To find which of 13 crystals of space group R3c reaches a formation energy of −3.235 eV/atom within 0.100 eV/atom, calculations with PBE in Quantum ESPRESSO 7.5 are made candidate by candidate.

Earlier calculations provide the volume per atom for every candidate, as collected in the following table.

<table>
<tr><th>candidate</th><th>volume per atom (Å³)</th></tr>
<tr><td>NaTaO3</td><td>12.2</td></tr>
<tr><td>ScGaO3</td><td>11.0</td></tr>
<tr><td>Ag3BiSe3</td><td>25.7</td></tr>
<tr><td>AlGaO3</td><td>9.4</td></tr>
<tr><td>ScInO3</td><td>12.6</td></tr>
<tr><td>LiNbSe3</td><td>22.4</td></tr>
<tr><td>TiCrS3</td><td>17.1</td></tr>
<tr><td>ScAlO3</td><td>10.1</td></tr>
<tr><td>Zr3CN</td><td>15.0</td></tr>
<tr><td>YScO3</td><td>13.1</td></tr>
<tr><td>NiBiO3</td><td>11.7</td></tr>
<tr><td>MgSiO3</td><td>8.6</td></tr>
<tr><td>TaAgO3</td><td>12.5</td></tr>
</table>

Since earlier results for crystals of space group R3c show a larger volume per atom mostly going with a higher formation energy, the candidates are chosen accordingly.

The search starts with LiNbSe3, which gives −0.753 eV/atom.

Too high a result calls for a smaller volume per atom, and ScAlO3, with 10.1 Å³, gives −3.212 eV/atom.

The crystal thus meets the target within the tolerance, and the search ended.